## A survey of films that contain magnesium for a chosen surface energy

Which of 11 films that contain magnesium has a surface energy of 1.32 J/m², within 0.04 J/m²? The surface energy is determined for one candidate at a time with MACE 0.3.16 using MACE-MPA-0.

Earlier calculations provide the mean nearest-neighbour distance for every candidate, as summarised below.

```
candidate           crystal structure    film  mean nearest-neighbour distance (Å)
MgZnO2(100)                      Ama2  14.8 Å                               1.9484
MgSnO3(0001)                      R-3  14.3 Å                               2.0272
MgMn2Ir(100)                     Ama2   6.7 Å                               2.6399
Mg2ZnCdO4(010)                   Amm2  16.0 Å                               1.9930
Mg2PCl(11-20)                   P-6m2   6.7 Å                               2.5227
MgSn2O5(001)                     Cmcm   5.1 Å                               1.9846
MgZn2O3(010)                     Imm2   9.7 Å                               1.9516
Mg2CdO3(010)                     Immm   6.7 Å                               2.1663
Mg3Zn2CdTe6(10-10)               P31m   6.7 Å                               2.6892
MgZnCd2S4(11-20)                 P3m1   6.0 Å                               2.4129
MgZn2CdO4(110)                   Amm2   7.7 Å                               1.9526
```

The choice of candidates was guided by earlier results for films that contain magnesium, in which a larger mean nearest-neighbour distance is mostly accompanied by a lower surface energy. The first calculation, for MgZn2CdO4(110), returns 1.01 J/m². As the result falls short of the target, the search turns to a crystal with a smaller mean nearest-neighbour distance, namely MgZnO2(100) (1.9484 Å), and obtains 1.30 J/m². This crystal is therefore the one that was sought, and the search ended there.